Adjusting biaxial strain in the (001) plane to reach a target mean nearest-neighbour distance for Ga2FeTe4 (P-42m)

Using MACE with MACE-MPA-0, we determined which biaxial strain in the (001) plane brings the mean nearest-neighbour distance of Ga2FeTe4 (P-42m) to 2.6461 Å, allowing a deviation of 0.0005 Å. Runs are available at -1, 0, +1 and +2 % and at no other settings.

Starting at 0 %, we obtain 2.6431 Å. The current value is too low. As stretching a crystal usually moves its atoms apart, the appropriate next setting is +2 %, and this yields 2.6483 Å. The last two values, joined by a straight line, point to about +1.2 %. Since +1 % is the closest available setting, it was used next and gives 2.6464 Å. This lies within the tolerance, and the search ends here.